Out of 11 cobalt vacancies, one is sought whose defect formation energy equals 3.35 eV within 0.20 eV. The defect formation energy is computed candidate by candidate with r2SCAN in VASP. The maximum shift of a host atom of every candidate is known from earlier calculations. The following table collects these values.

```
candidate  crystal structure                                      defect  max. shift of a host atom (Å)
Zn2Co3O8              P6_3mc                Co vacancy, cell of 25 atoms                            0.3
AlCo               CsCl type                Co vacancy, cell of 31 atoms                            0.1
CoNiSi4               P4/mmm                Co vacancy, cell of 23 atoms                            0.2
FeCo               CsCl type                Co vacancy, cell of 31 atoms                            0.1
CoBi               NiAs type                Co vacancy, cell of 31 atoms                            0.0
BaCoO3              P6_3/mmc                Co vacancy, cell of 29 atoms                            0.2
Al2CoRh               P4/mmm                Co vacancy, cell of 31 atoms                            0.0
Zr4Co7Ge6              Im-3m  Co vacancy (6-fold site), cell of 33 atoms                            0.0
TaCo2Ru               P4/mmm                Co vacancy, cell of 31 atoms                            0.1
CoNi2Si6              I4/mmm                Co vacancy, cell of 35 atoms                            0.1
CoNi                    R-3m                Co vacancy, cell of 31 atoms                            0.0
```

In cobalt vacancies, the defect formation energy has mostly increased with the maximum shift of a host atom in earlier results. The search relies on this tendency when choosing candidates.

For the first candidate, the Co vacancy in TaCo2Ru, the defect formation energy is 2.06 eV.

This result is too low. A crystal with a larger maximum shift of a host atom is taken next. This is the Co vacancy in CoNiSi4, with a maximum shift of a host atom of 0.2 Å, and it gives 3.21 eV.

This is the crystal that was looked for. No further candidate needs to be examined.